On the biaxial strain in the (010) plane required for a given mean nearest-neighbour distance of Sn2SbS2I3 (Cmcm)

This section seeks the biaxial strain in the (010) plane that brings the mean nearest-neighbour distance of Sn2SbS2I3 (Cmcm) to 2.915 Å within 0.001 Å, using a series of rev-vdW-DF2 calculations in Quantum ESPRESSO. The set of settings at which calculations were possible is limited to 0, +1, +2 and +3 %.

At 0 %, the initial run yields 2.907 Å.
At this stage the result is too low. It is known that stretching a crystal usually moves its atoms apart, and the search therefore moves to +2 %. This setting gives 2.915 Å.
The result is therefore within the tolerance, and the search concludes.